Goal: find the strain along [0001] under uniaxial stress that brings the transverse strain of Al5GaN6 (P3m1) to 0.51 %, give or take 0.05 %. Method: PBEsol, code: VASP 6.6.1. Calculations can be done at -2.4, -1.2, +1.2 and +2.4 %, and at no other setting.

Our first setting is +1.2 %. It gives -0.23 %. The current result is too low. It helps to recall that a crystal that is stretched in one direction usually shrinks across it. Following that, we moved to -1.2 %, with a result of 0.26 %. The linear estimate from the two latest results is about -2.4 %. At -2.4 %, the nearest available setting, the result is 0.54 %. This is within the tolerance, and the search is complete after three runs.

All runs from the steps above are gathered here in order of execution.

```
strain (%)  transverse strain (%)
1.2                         -0.23
-1.2                         0.26
-2.4                         0.54
```